# Selecting from crystals that contain rubidium by minimum direct gap

We have 12 crystals that contain rubidium and want one with a minimum direct gap of 2.9 eV, allowing 0.1 eV. Calculations with r2SCAN in VASP 6.6.1 are made for one candidate at a time. The formation energy of each candidate is known from earlier calculations and is listed below.

| candidate | structure | formation energy (eV/atom) |
|---|---|---|
| RbKLiInCl6 | F-43m | −1.89 |
| Rb5AgTe3 | P-62m | −0.95 |
| RbKTe3 | Cmc2_1 | −0.87 |
| RbCdP | P4/nmm | −0.45 |
| RbMg2AsSe | I-4m2 | −0.91 |
| Rb2LuTlCl6 | P4/mmm | −2.02 |
| RbO | P-62m | −1.13 |
| Rb2PbCl6 | Fm-3m | −1.55 |
| Rb2TaAgS4 | Fddd | −1.24 |
| RbScHf2O6 | P4/mmm | −3.32 |
| Rb4HgP2 | R-3m | −0.46 |
| RbLiS | P4/nmm | −1.41 |

We let earlier results for crystals that contain rubidium guide the choice. In those, a higher formation energy mostly came with a smaller minimum direct gap.

Our first candidate, RbLiS, has a minimum direct gap of 3.5 eV.

Too high, then, and so the next candidate should have a higher formation energy. We take RbMg2AsSe (−0.91 eV/atom) and find 1.1 eV.

By a straight-line estimate, we want a formation energy of about −1.28 eV/atom. The remaining candidate closest to this is Rb2TaAgS4, at −1.24 eV/atom, and it gives 2.9 eV.

The search is finished, since this crystal comes close enough to 2.9 eV. It took three runs.